Using PBE in the unnamed plane-wave code, we calculate the formation energy of candidates from a set of 15 crystals that contain manganese, one at a time, until one lies within 0.03 eV/atom of -0.39 eV/atom.

The table below lists the mean atomic mass of each candidate, which is already known.

| candidate | structure | mean atomic mass (u) |
|---|---|---|
| Mn3Fe2CoPt2 | C2/m | 91 |
| Mn3Cu3SbP2 | P-6 | 60 |
| MnCdTe2 | R3m | 106 |
| Mn5Pt2Re | P4/mmm | 106 |
| MnSn2 | Fddd | 97 |
| MnRh2Sn | Heusler | 95 |
| Mn2Fe4CoPt | P4/mmm | 73 |
| MnSnO3 | R-3 | 44 |
| Mn2Rh2SbAs3 | Pm | 83 |
| MnCdTe2 | P4/mmm | 106 |
| LiMn4CuS8 | F-43m | 39 |
| MnFe4Pd11 | Cm | 91 |
| MgMnSe2 | R3m | 59 |
| Mn2PBr | Cm | 55 |
| Li2MnCoP2 | P-4m2 | 32 |

Within crystals that contain manganese, earlier results link the two properties. Crystals with a higher mean atomic mass mostly have a higher formation energy, and we pick the next candidate with this in mind. For Li2MnCoP2, the first crystal we try, the result is -0.69 eV/atom. The value is below the target, so we go to a higher mean atomic mass. Mn2PBr, with 55 u, gives -0.37 eV/atom. This is the crystal we were looking for, so the search stops here.